At which biaxial strain in the (0001) plane does the volume per atom of Si3Ge5 (P3m1) come to 22.92 Å³, within 0.03 Å³? We answer this with PBE calculations in the unnamed plane-wave code. Calculations are available only at 0, +0.5, +1 and +1.5 %.

Starting at +1 %, we obtain 22.74 Å³.

It is known that stretching a crystal usually gives it more volume. As the result was too low, the search moved to +1.5 % and obtained 22.93 Å³. With this, the search for 22.92 Å³ is complete after two runs.